The volume per atom of 9 crystals of space group R-3m is calculated one by one with LDA in CP2K until one comes within 0.30 Å³ of 15.36 Å³. For every candidate, the mean atomic mass is known in advance. The values are as follows.

| candidate | mean atomic mass (u) |
|---|---|
| Al2SbP | 51.7 |
| In2SbP | 95.6 |
| RbBiS2 | 89.6 |
| Ge2Pb3S5 | 92.7 |
| AlSiTe | 60.9 |
| GaIn3H12 | 26.6 |
| Pb5Te4Se | 162.5 |
| Ga2SbP | 73.0 |
| CsGa7 | 77.6 |

Earlier results for crystals of space group R-3m show that those with a higher mean atomic mass mostly have a larger volume per atom. This guides the choice of the next candidate. Al2SbP is calculated first. Its volume per atom is 18.93 Å³. The result is too high. Turning to a lower mean atomic mass, the next candidate is GaIn3H12 (26.6 u), which gives 15.23 Å³. The search ends here, as this crystal is the one that was looked for.